Calculations with PET-OMAD-S in UPET were used to find the pressure that brought the change in volume per atom of Os (hcp) to -1.50 %, within 0.06 %. The runs were limited to 1.5, 3, 4.5 and 6 GPa. No other settings were possible.

First run at 4.5 GPa: -1.13 %. Since the value was too high and one run gave no direction, the next run was placed at 6 GPa. Result: -1.52 %. The search ended here, since the result was inside the tolerance. Total: two runs.